The aim here is to find the thickness of a hydrogen-capped film with (111) faces at which Si (diamond) has a minimum direct gap of 1.651 eV, to within 0.009 eV, using PBE in GPAW. We can run calculations at 9.5, 12.6, 15.8 and 18.9 Å, and at no other settings.

Our first run is at 18.9 Å and gives 1.562 eV. Next came 12.6 Å, which gave 1.652 eV. It was chosen because the first run, made at the outermost setting, had produced a value that was too low, leaving only the settings on one side. With the result inside the tolerance around the target of 1.651 eV, the search is complete.